# A search of films with (100) faces for a specified work function

The task was to identify which of 11 films with (100) faces has a work function of 4.132 eV within 0.090 eV. The work function was computed successively for individual candidates with AM05 in SIESTA.

Values of the mean nearest-neighbour distance from earlier calculations are collected for all candidates in the following table.

```
candidate	crystal structure	film	mean nearest-neighbour distance (Å)
Al2WMoSi2(100)	–	8 Å, Al at the surface	2.58
Ti3Nb3Se2O10(100)	–	10 Å, Se at the surface	2.03
HfPtSi2(100)	Pmn2_1	6.2 Å	2.52
WMoSi2As2(100)	–	8 Å, As at the surface	2.61
Mg3Zn5Al2(100)	–	8 Å, Al at the surface	2.69
InNi2Sb(100)	Pmn2_1	3.8 Å	2.49
WMoSi2Ge2(100)	–	8 Å, Ge at the surface	2.59
WO2(100)	rutile	12.5 Å	1.94
TiNbO4(100)	–	10 Å, O at the surface	1.92
Y2AlNi2(100)	Immm	4.1 Å	2.49
Ti3Nb3S2O10(100)	–	10 Å, S at the surface	2.01
```

Earlier results establish a tendency within films with (100) faces: those with a larger mean nearest-neighbour distance mostly have a smaller work function. The candidates were chosen with this in mind.

The search started with WMoSi2As2(100), whose work function comes out as 4.655 eV. To lower the result, we selected a crystal with a larger mean nearest-neighbour distance: Mg3Zn5Al2(100), at 2.69 Å. Its calculation yields 4.066 eV. With the tolerance met, this crystal is identified as the one sought.